Calculations with PBEsol in SIESTA 5.4.2 are used, one candidate at a time, to find which of 12 crystals of space group P4/mmm has a transverse speed of sound of 1.463 km/s to within 0.200 km/s.

The following table gives the known mean atomic mass of every candidate.

| candidate | mean atomic mass (u) |
|---|---|
| MgCdO2 | 42.2 |
| VMoC2 | 42.7 |
| NbVC2 | 42.0 |
| ZrTaC2 | 74.0 |
| Sn2TeS | 99.3 |
| Nb2SiN | 57.0 |
| MgZnO2 | 30.4 |
| SiGePb6O2 | 137.6 |
| CaCuSe2 | 65.4 |
| TiTaRu2 | 107.7 |
| AgInTe2 | 119.5 |
| LiBi | 108.0 |

For crystals of space group P4/mmm, earlier results indicate that a higher mean atomic mass usually comes with a lower transverse speed of sound. The search uses this as a guide.

With VMoC2 as the first candidate, the result is 5.315 km/s. With the value too high, SiGePb6O2 follows, having a higher mean atomic mass of 137.6 u. It gives 1.438 km/s. Here the tolerance is met, and this crystal is the one that was looked for.